# Searching crystals that contain nitrogen for a target volume per atom

This section searches 16 crystals that contain nitrogen for a volume per atom of 10.05 Å³ within 0.70 Å³. Each candidate is calculated in turn with PBE in VASP 6.6.1. For all candidates, the mean atomic mass is known in advance, as the following table shows.

| candidate | structure | mean atomic mass (u) |
|---|---|---|
| Lu2Sc3N | P6/mmm | 83.14 |
| P3N | P3 | 26.73 |
| Si2N | P-4m2 | 23.39 |
| CaZr2N3 | Cmmm | 44.09 |
| Ge2N | P6_3/mmc | 53.09 |
| VN2 | P1 | 26.32 |
| Ti2BN3 | P-62m | 24.76 |
| RbGeN | Cmcm | 57.37 |
| Zr2Al3N5 | I4/mmm | 33.34 |
| Ho3N | P4/mmm | 127.20 |
| BN | P4/mmm | 12.41 |
| ZnGe2N | Pmmm | 56.16 |
| Ga2N | antifluorite | 51.15 |
| Al15N15O | Cm | 20.35 |
| NbFe2N3 | Amm2 | 41.10 |
| AlSiN | Pmmm | 23.02 |

The choice follows a trend from earlier results for crystals that contain nitrogen: where the mean atomic mass is higher, the volume per atom is mostly larger as well.

For the first candidate, Ho3N, the calculation yields 24.35 Å³.

We continue with RbGeN, whose mean atomic mass is lower at 57.37 u, because the last result is too high. This yields 19.63 Å³.

This is too high, so we turn to a crystal with a lower mean atomic mass: BN, with 12.41 u, which gives 9.58 Å³.

This crystal meets the target of 10.05 Å³, and the search stops.